Here we ask which of 9 crystals that contain silicon comes within 0.090 mₑ of an effective hole mass of 0.660 mₑ. Calculations with LDA in GPAW are run for one candidate after another. The crystal structures had been relaxed beforehand with r2SCAN. From earlier calculations, we already know the band gap of each candidate. The table below lists these values.

```
candidate         band gap (eV)
Si2GeSnO8 (P-1)           2.534
Si2GeSnO8 (C2)            3.336
LuYSi2O7 (C2/c)           4.585
Hf3Si5C8 (P-4)            0.430
CdSiAs2 (I-42d)           0.409
ZrSi2GeO8 (P-1)           2.474
Li2SiO3 (Cmc2_1)          5.268
HfSi5C6 (P3m1)            1.017
MgZnSi2As4 (I-4)          1.003
```

For crystals that contain silicon, earlier results point to a simple trend: the band gap and the effective hole mass tend to rise together, so a larger band gap mostly means a larger effective hole mass. That trend guides our choice. Our first calculation is for LuYSi2O7, with a result of 2.478 mₑ. Too high. The next candidate should have a smaller band gap, so we pick HfSi5C6, with 1.017 eV, and get 0.794 mₑ. Joining the last two results with a straight line points to a band gap of about 0.733 eV. Among the remaining crystals, MgZnSi2As4 is closest with 1.003 eV. It yields 0.170 mₑ. Here the search stops. If we follow the rule that guided it and take the results so far into account, the wanted crystal should have a band gap no lower than 1.003 eV and no higher than 1.017 eV. No untried candidate lies in that interval. Our closest result was for HfSi5C6, which gave 0.794 mₑ.